Our question concerns TaAlO4 (Cmc2_1): which biaxial strain in the (001) plane yields a volume per atom of 12.10 Å³ within 0.01 Å³? We proceed by running PBEsol calculations in VASP. Calculations are available only at 0, +0.75, +1.5 and +2.25 %, so the answer has to be one of these settings.

The search opens with a run at 0 %, which gives 11.87 Å³. With the value too low, the relevant fact is that stretching a crystal usually gives it more volume. Accordingly the next run uses +0.75 %, giving 11.94 Å³. Drawing a straight line through the last two results, we expect the target near +2.46 %. We therefore run at +2.25 %, the closest available setting, and obtain 12.10 Å³. The result is therefore acceptable and no further runs are needed.